# Screening crystals that contain tellurium for a target band gap

13 crystals that contain tellurium are candidates. Goal: band gap 1.67 eV within 0.05 eV. The band gap of each is computed in turn with LDA+SOC in GPAW 26.7.0. Structures: relaxed with PBEsol prior to these calculations.

Known mean atomic mass for all candidates:

<table>
<tr><th>candidate</th><th>structure</th><th>mean atomic mass (u)</th></tr>
<tr><td>Cd3Te2S</td><td>P3m1</td><td>104</td></tr>
<tr><td>CaZnTeSe</td><td>P3m1</td><td>78</td></tr>
<tr><td>LiAgTe</td><td>P4/nmm</td><td>81</td></tr>
<tr><td>Zn3Te2S</td><td>P3m1</td><td>81</td></tr>
<tr><td>LiGaTe2</td><td>I-42d</td><td>83</td></tr>
<tr><td>Ga2Te5</td><td>I4/m</td><td>111</td></tr>
<tr><td>TaPt2WTe8</td><td>P2/m</td><td>148</td></tr>
<tr><td>Mg3TeSe2</td><td>I-4m2</td><td>60</td></tr>
<tr><td>ZnBeTeSe</td><td>P3m1</td><td>70</td></tr>
<tr><td>MgZnTeSe</td><td>P3m1</td><td>74</td></tr>
<tr><td>GaInTe5</td><td>I-4</td><td>118</td></tr>
<tr><td>SrTe2</td><td>I4/mcm</td><td>114</td></tr>
<tr><td>Al2InAgTe4</td><td>I-4</td><td>98</td></tr>
</table>

The choice relies on earlier results for crystals that contain tellurium: where the mean atomic mass is higher, the band gap is mostly smaller.

Candidate 1, Cd3Te2S: band gap 0.00 eV.

That is too low. Next comes a crystal with a lower mean atomic mass: Mg3TeSe2, at 60 u. It gives 1.66 eV.

This crystal satisfies the search for 1.67 eV. Total: two runs.